Which of the crystals that contain sulfur has the density we want

Among 9 crystals that contain sulfur, is there one whose density comes to 3.30 g/cm³, within 0.10 g/cm³? The density of each candidate is worked out in turn, using N12 in VASP. The mean atomic mass of each candidate is already known, and is listed below.

| candidate | structure | mean atomic mass (u) |
|---|---|---|
| MgZnS2 | R-3m | 38.5 |
| InCuSeS | P-4 | 72.3 |
| Pb2SO | Pmma | 115.6 |
| Ba2SO | Pmma | 80.7 |
| BaS2 | Immm | 67.2 |
| NaCu2SbS4 | I-42m | 50.0 |
| SrS2 | Immm | 50.6 |
| CaS2 | Immm | 34.7 |
| CdAg2SnTe3S | Cc | 107.7 |

Looking at earlier results for crystals that contain sulfur, a higher mean atomic mass generally comes with a higher density. This trend, limited to crystals that contain sulfur, shapes the search.

The search opens with Ba2SO, and the result is 5.28 g/cm³. Since the value is above the target, a crystal with a lower mean atomic mass comes next. SrS2, whose mean atomic mass is 50.6 u, yields 3.25 g/cm³. With that result, the search has found its crystal, after two runs.